Screening crystals that contain silicon by minimum direct gap

Among 10 crystals that contain silicon, we seek one whose minimum direct gap is 1.961 eV, to within 0.100 eV. Runs in CP2K with PBE give the minimum direct gap candidate by candidate. Structure relaxation precedes these calculations and uses PBEsol. The mean atomic mass of each candidate, known beforehand, appears below.

| candidate | structure | mean atomic mass (u) |
|---|---|---|
| Y2Si2O7 | C2/m | 31 |
| Zr2SiGeO8 | I-4 | 34 |
| TiSi2O6 | C2 | 22 |
| Zn4SiSnO8 | I-4 | 38 |
| SiGe4 | R-3m | 64 |
| Mg2Si | antifluorite | 26 |
| HfSi4GeN8 | I-4 | 34 |
| Si2Ge3SnN8 | Pm | 36 |
| HfSi2C3 | P3m1 | 45 |
| K2SiSnCO7 | P2_1/m | 29 |

The choice follows a trend seen in earlier results for crystals that contain silicon. Those with a higher mean atomic mass mostly have a smaller minimum direct gap.

The search begins with Y2Si2O7, whose minimum direct gap is 4.991 eV. The result exceeds the target. We move to a higher mean atomic mass and pick SiGe4 (64 u), which gives 0.338 eV. The result stays under the target. The next candidate, Zn4SiSnO8, has a lower mean atomic mass (38 u) and gives 1.923 eV. The result matches the target of 1.961 eV within the tolerance. This is the crystal the search looks for.